This search looks for the pressure that brings the lattice parameter b of Ni3Cu3Sn2 (Pmm2) to 5.41 Å within 0.01 Å, using VASP 6.6.1 with PBE. The settings available for a run are 0, 2, 4 and 6 GPa, and nothing in between.

Running at 6 GPa first, we obtain 5.36 Å.

So far the value is too low, and pressure usually shortens the lattice parameters. That points to 2 GPa as the next setting, and it gives 5.41 Å.

That is close enough to 5.41 Å, and the search ends after two runs.